Using PBEsol in GPAW 26.7.0, I searched for the strain along [001] under uniaxial stress at which the calculated density of Ga3AlAs4 (Cm) equals 4.77 g/cm³ to within 0.01 g/cm³. Calculations can be carried out only at the following settings: 0, +1.5, +3 and +4.5 %.

I began at 0 % and obtained 4.84 g/cm³.

It is known that stretching a crystal usually lowers its density. As my value so far was too high, I moved to +1.5 %, where the calculation gave 4.81 g/cm³.

From a linear estimate through the last two points, the target should lie at roughly +3.5 %. I chose +3 % as the nearest available setting, which gave 4.77 g/cm³.

The result agrees with the target within the tolerance, and the search was complete after three runs.